At which biaxial strain in the (001) plane does the effective hole mass of Cd3Pb2SeS4 (Imm2) come to 0.927 mₑ, within 0.004 mₑ? We settle this by calculations with PBEsol in VASP 6.6.1. Calculations are available only at the following settings: -0.75, 0, +0.75 and +1.5 %.

We begin at -0.75 % and obtain 0.866 mₑ. The opening run was placed at the edge of the range of settings. Its result fell short of the target, which leaves only the settings on one side to explore. Moving to 0 % gives 0.907 mₑ.

The last step went the right way but not far enough, so we go on to +1.5 %, which gives 0.953 mₑ. A straight line through the last two runs reaches the target at about +0.65 %. The nearest available setting is +0.75 %, which gives 0.929 mₑ. With that, the target is met within the tolerance, and the search ends.